This search covers 10 antimony-doped crystals. The target is a substitution energy of 3.9 eV, within 0.3 eV. We run HSE06 in the unnamed plane-wave code for one candidate at a time.

We already know the distance to the site's neighbours of every candidate from earlier calculations:

| candidate | crystal structure | defect | mean distance to neighbours (Å) |
|---|---|---|---|
| HfN | rock salt | Sb-doped, cell of 54 atoms | 2.31 |
| CaAu2Ge2 | I4/mmm | Sb-doped, cell of 25 atoms | 2.81 |
| Sr5TeSe4 | I4/m | Sb-doped, cell of 40 atoms | 3.30 |
| Ta2O5 | C2/c | Sb-doped, cell of 28 atoms | 1.98 |
| MgSiN2 | Pna2_1 | Sb-doped, cell of 32 atoms | 2.40 |
| HgZnTe2 | I-42d | Sb-doped, cell of 32 atoms | 2.69 |
| LiTaO3 | R3c | Sb-doped, cell of 70 atoms | 1.98 |
| GeSn2Te4 | P-1 | Sb-doped, cell of 35 atoms | 3.06 |
| Hf5Ge3 | P6_3/mcm | Sb-doped, cell of 32 atoms | 2.98 |
| CoSi2 | fluorite | Sb-doped, cell of 24 atoms | 2.64 |

This rule holds for antimony-doped crystals in earlier results: if the distance to the site's neighbours is larger, the substitution energy is mostly lower. It guides the search.

The first candidate is Sb-doped GeSn2Te4. The calculation gives 0.3 eV. This is too low. So we pick a crystal with a smaller distance to the site's neighbours: Sb-doped MgSiN2, with 2.40 Å. It gives 6.9 eV. A straight line through the last two results reaches the target at a distance to the site's neighbours of about 2.70 Å. The nearest remaining candidate is Sb-doped HgZnTe2, with 2.69 Å. We get 1.6 eV. From the last two points, a straight line suggests a distance to the site's neighbours near 2.56 Å. We take Sb-doped CoSi2, which has 2.64 Å. The result is 3.7 eV. This is the crystal we were looking for.